**Determination of the biaxial strain in the (0001) plane at which PtSnS4 (P-3m1) attains a target minimum direct gap**

The question addressed was at which biaxial strain in the (0001) plane the minimum direct gap of PtSnS4 (P-3m1) attains 1.039 eV, within 0.010 eV. It was answered by LDA calculations performed with ABINIT 10.8.3. The geometries used were obtained from a preceding relaxation with PBE+D3(BJ). Only the settings -1, 0, +1 and +2 % can be used for the runs.

At −1 %, a value of 1.258 eV was obtained in the first run.

A value above the target was obtained in the first run, which used a setting at one end of the range. The search is therefore continued on the one remaining side, with 0 %. The result is 1.207 eV.

The last step went in the right direction but not far enough. The next run was therefore made further on, at +2 %, and gave 1.033 eV.

This lies within the tolerance, and the search is ended.

The setting at which exactly 1.039 eV would be obtained is estimated by interpolation at about +1.93 %.